The aim is to find, among 15 crystals of three elements, one with a formation energy of -0.5139 eV/atom within 0.0500 eV/atom. Candidates are calculated one at a time with PBEsol in VASP 6.6.1.

Values of mean nearest-neighbour distance from prior calculations are available for all candidates:

```
candidate          mean nearest-neighbour distance (Å)
GdY2N3 (P-3m1)                                  2.4362
CsZnBi (P4/nmm)                                 3.1505
NbAl2Pt (I-4m2)                                 2.6927
Al6RhIr5 (P4/mmm)                               2.5820
Al3SbAs2 (P3m1)                                 2.4925
Zr3CN (R3c)                                     2.2640
InPd2Ge (Pmn2_1)                                2.5686
Hf3TaB8 (P6/mmm)                                2.0194
SrIn2Ag (P4/mmm)                                3.0824
Co8Si7Ge (R3)                                   2.3003
GaInO3 (I4/mcm)                                 1.9892
TaCo6W (P4/mmm)                                 2.5007
YAl2N3 (C2/c)                                   2.0461
V2SeO2 (I4/mmm)                                 2.1593
Zr3Ge3N8 (R3)                                   1.8977
```

Previous calculations on crystals of three elements show a tendency for the formation energy to be higher when the mean nearest-neighbour distance is larger, and this informs the selection.

First, YAl2N3 is calculated, giving -1.3151 eV/atom.

This is too low, so a crystal with a larger mean nearest-neighbour distance is taken next: Al6RhIr5, whose mean nearest-neighbour distance is 2.5820 Å. It gives -0.9705 eV/atom.

The value lies below the target. The next candidate has a larger mean nearest-neighbour distance: NbAl2Pt, at 2.6927 Å, which gives -0.5404 eV/atom.

This crystal is the one sought, and the search ends here.